Using PBEsol in the unnamed plane-wave code, we look for the pressure that gives SiO2 (P3_221) a band gap of 6.17 eV, within 0.03 eV. Calculations are available only at the following settings: 0, 4, 8 and 12 GPa.

Starting at 0 GPa, we find 5.72 eV.

A value that is too low at the very edge of the range leaves only one side to search. Of the settings on that side, 4 GPa comes next. It gives 5.98 eV.

A straight line through the last two points meets the target at about 6.9 GPa. The nearest available setting, 8 GPa, yields 6.18 eV.

With this result inside the tolerance, the search is complete. It took three runs.

For reference, the runs are gathered below in the sequence in which they were performed.

<table>
<tr><th>pressure (GPa)</th><th>band gap (eV)</th></tr>
<tr><td>0</td><td>5.72</td></tr>
<tr><td>4</td><td>5.98</td></tr>
<tr><td>8</td><td>6.18</td></tr>
</table>